## The biaxial strain in the (001) plane that gives TaNbAsP (Imm2) a chosen density

At which biaxial strain in the (001) plane does the density of TaNbAsP (Imm2) reach 9.62 g/cm³? A deviation of 0.02 g/cm³ is allowed. The runs use PBE in GPAW. The settings at which a calculation may be performed are restricted to -3, -2, -1 and 0 %.

At -3 %, the first run yields 9.68 g/cm³. So far the result was too high. It is known that stretching a crystal usually lowers its density. That pointed to -1 % as the next setting. The run gave 9.49 g/cm³. A straight line through the last two runs reaches the target at about -2.4 %. The nearest available setting is -2 %. It gives 9.59 g/cm³. Here the search stops without success. The results for -3 % and -2 % lie on either side of 9.62 g/cm³. No setting sits between these two. Neither result falls within the tolerance. Of the two, -2 % is closer, giving 9.59 g/cm³. A linear estimate places the target near -2.3 %.